## Choosing the biaxial strain in the (0001) plane that gives AlGa5In2N8 (P3m1) a wanted minimum direct gap

For AlGa5In2N8 (P3m1), where does the minimum direct gap hit 0.487 eV, to within 0.007 eV, as we vary the biaxial strain in the (0001) plane? We find out with PBE in VASP 6.6.1. Now, runs can be done at -1.6, -0.8, 0, +0.8 and +1.6 %, but not at any other setting.

Our opening run at −1.6 % yields 0.439 eV.

An extreme setting was tried first, and its value is too low. The search therefore moves to the remaining side, starting with −0.8 %, which yields 0.487 eV.

That result is within the tolerance, and the search ends.